**Bulk modulus as a selection criterion for crystals of space group Pm-3m that contain nitrogen**

Which of 10 crystals of space group Pm-3m that contain nitrogen has a bulk modulus of 207 GPa, within 7 GPa? The bulk modulus is calculated with PBE in CP2K, one candidate at a time.

Earlier calculations give the following values of mean nearest-neighbour distance for the candidates.

```
candidate,mean nearest-neighbour distance (Å)
Ti3TlN,2.2837
Sc3InN,2.4192
Sc3HfN4,2.2522
Zr3InN4,2.3310
Ca3PN,2.5575
Ti4C3N,2.1564
Al3RhN,2.1400
TiGa3N4,2.1573
ZrHf3N4,2.2678
Hf3TiN4,2.2324
```

For crystals of space group Pm-3m that contain nitrogen, earlier results suggest that a larger mean nearest-neighbour distance usually comes with a lower bulk modulus, so the choice follows that trend.

For ZrHf3N4, chosen first, the result is 268 GPa. The result is above the target. The next candidate should have a larger mean nearest-neighbour distance, and Sc3InN (mean nearest-neighbour distance 2.4192 Å) gives 104 GPa. Linear estimate from the last two results: the target should lie at a mean nearest-neighbour distance near 2.3241 Å. The closest remaining candidate is Zr3InN4, with 2.3310 Å. Its result is 210 GPa. This crystal is the one sought, and the search ends.